The minimum direct gap of crystals that contain sulfur and the choice of a crystal

Among 11 crystals that contain sulfur, we look for one whose minimum direct gap is 1.604 eV, to within 0.060 eV. Each candidate is calculated in turn with HSE06@PBE, using GPAW. The structures used here are not relaxed with the present method but had been relaxed earlier with r2SCAN.

Before any calculation, we have the mean atomic mass of each candidate, as listed below.

| candidate | mean atomic mass (u) |
|---|---|
| ZnBe5Cd3Hg3S12 (P31m) | 59.76 |
| CdZnS2 (R3m) | 60.48 |
| Zn3Cd2HgS6 (P3m1) | 67.83 |
| AlAgS2 (I-42d) | 49.74 |
| MgPbSeS (P-6m2) | 85.63 |
| CdHgS2 (Pca2_1) | 94.28 |
| MgCdS2 (R3m) | 50.21 |
| Tl3AsS3 (R3m) | 112.03 |
| ZnCdHgS3 (Cm) | 79.09 |
| Y4MgZnS8 (F-43m) | 50.13 |
| Li2S3 (Cmc2_1) | 22.01 |

The choice is guided by what earlier results show for crystals that contain sulfur: a higher mean atomic mass usually comes with a smaller minimum direct gap. The first candidate is CdZnS2, whose minimum direct gap comes out as 2.306 eV. Since the value is too high, the next candidate is CdHgS2, with a higher mean atomic mass of 94.28 u. Its result is 1.207 eV. A straight line through the last two points meets the target at a mean atomic mass of about 82.07 u. The nearest candidate left, ZnCdHgS3 with 79.09 u, gives 1.632 eV. Since the result is within the tolerance, the search has found its crystal.